The search here runs through 8 crystals that contain indium, looking for an effective electron mass of 0.27 mₑ within 0.01 mₑ. Each candidate is calculated in turn with PBE, using GPAW 26.7.0 with local orbitals. Before these calculations, the crystal structures had been relaxed with PBEsol.

As a starting point, here is the band gap of each candidate from earlier calculations.

| candidate | band gap (eV) |
|---|---|
| In4SeS3 (Pm) | 0.731 |
| Ga2In2AsP3 (Pm) | 0.322 |
| ScInN2 (P3m1) | 1.533 |
| ScAlGa4In2O12 (P1) | 2.377 |
| In2ICl (C2/m) | 1.089 |
| In4I2BrCl (Cm) | 0.997 |
| Ga2In2SbP3 (Fmm2) | 0.411 |
| Al3Ga4InAs8 (R3m) | 0.623 |

For crystals that contain indium, earlier calculations suggest that the effective electron mass is mostly larger when the band gap is larger. The choice of candidates follows that trend. First up is In2ICl, with a result of 0.20 mₑ. To bring the value up, a crystal with a larger band gap is chosen: ScInN2, at 1.533 eV. It gives 0.21 mₑ. Since the value is below the target, ScAlGa4In2O12 follows, its band gap of 2.377 eV being larger. It returns 0.27 mₑ. This is the crystal the search was looking for, found after three runs.